The goal is an electron affinity of 4.7 eV, within 0.1 eV, among 13 films that contain sulfur. The candidates are calculated one by one with PBEsol in VASP 6.6.1.

Below is the band gap of every candidate as obtained in earlier calculations.

| candidate | crystal structure | film | band gap (eV) |
|---|---|---|---|
| TiSnS4(110) | Imma | 12.5 Å | 0.442 |
| MgZn3SeS3(010) | Cm | 7.8 Å | 2.633 |
| Mg3Hg2SeS4(11-20) | R3m | 4.1 Å | 2.062 |
| CsAg3S2(100) | C2/m | 14.6 Å | 0.462 |
| Ag2GeS3(100) | Cmc2_1 | 17.5 Å | 0.889 |
| Cd5TeSeS3(11-20) | R3m | 8.5 Å | 1.413 |
| ZnCdHgS3(11-20) | P3m1 | 8.0 Å | 1.453 |
| MgCd2S3(11-20) | P3m1 | 4.1 Å | 2.525 |
| Zn2SeS(11-20) | R3m | 7.8 Å | 2.179 |
| ZnS(110) | zinc blende | 15.2 Å | 2.292 |
| Zn4SeS3(11-20) | P3m1 | 3.8 Å | 2.932 |
| Te8S(100) | C2 | 14.7 Å | 0.501 |
| ZnCd2Te2S(11-20) | P3m1 | 4.3 Å | 2.121 |

For films that contain sulfur, earlier results suggest that the band gap and the electron affinity mostly move in opposite directions, so those with a larger band gap tend to have a smaller electron affinity. This guides the choice.

The search begins with Cd5TeSeS3(11-20), at 4.2 eV.

Below target. A candidate with a smaller band gap is taken: Ag2GeS3(100), band gap = 0.889 eV, giving 4.7 eV.

Since the result agrees with the target value, 4.7 eV, within the tolerance, this is the crystal we wanted.